The task is to find, among 13 crystals of space group R3m that contain platinum, one whose elastic constant C12 is 73 GPa to within 3 GPa. Each candidate is calculated in turn with PET-OMat-S in UPET 0.3.1. The table below lists the formation energy for each candidate, taken from earlier calculations.

```
candidate    formation energy (eV/atom)
Y2Pt2BiSb                         −1.11
Au3Pt4                             0.01
AgPdPt4Sn2                        −0.23
FeCoNiPt                           0.00
SrZnGaPt                          −0.63
Ga2Cu2Pt                          −0.12
ScIn3Pt2                          −0.66
Co2NiPtSi8                        −0.42
AlCoPt2                           −0.33
FeNiPdPt                          −0.04
CoPt2IrSi8                        −0.45
CoPtRu2Si8                        −0.38
Fe2CoNi2Pt3                       −0.02
```

Earlier calculations on crystals of space group R3m that contain platinum show that the elastic constant C12 mostly increases with the formation energy. This rule, which we apply only to crystals of space group R3m that contain platinum, guides the choice. The first candidate is Y2Pt2BiSb, and its elastic constant C12 comes out as 63 GPa. This is too low, so we turn to a crystal with a higher formation energy: SrZnGaPt, with −0.63 eV/atom. It gives 73 GPa. We have found the crystal we were looking for, which ends the search.